Target: a density of states near the Fermi level of 0.535 states/eV per atom, within 0.020 states/eV per atom. Candidates: 12 crystals that contain vanadium. Each is calculated in turn with vdW-DF-cx, using SIESTA. The geometries come from a prior relaxation with PBEsol. The mean atomic mass of each candidate is already known:

| candidate | structure | mean atomic mass (u) |
|---|---|---|
| VIr | P4/mmm | 122 |
| V6CN2 | P312 | 38 |
| VMo2N | P6_3/mmc | 64 |
| VPt3 | I4/mmm | 159 |
| V4Ge5Sn | Imm2 | 69 |
| HfV | WC type | 115 |
| Hf2VCN2 | P3m1 | 75 |
| VMoC2 | R-3m | 43 |
| HfVSi2 | P2_1/m | 71 |
| TiV2MoN4 | P3m1 | 38 |
| TaV2MoC4 | C2/m | 53 |
| NbVS4 | Cmmm | 45 |

The choice uses a trend from earlier results for crystals that contain vanadium: where the mean atomic mass is higher, the density of states near the Fermi level is mostly higher.

First candidate: V4Ge5Sn, with 0.754 states/eV per atom.

To lower the result, the next crystal has a lower mean atomic mass: TiV2MoN4, 38 u, giving 0.502 states/eV per atom.

A linear estimate puts the target at a mean atomic mass of about 42 u. VMoC2, at 43 u, is the nearest remaining candidate and gives 0.544 states/eV per atom.

This matches the target of 0.535 states/eV per atom, so this crystal is the one sought. The search ends after three runs.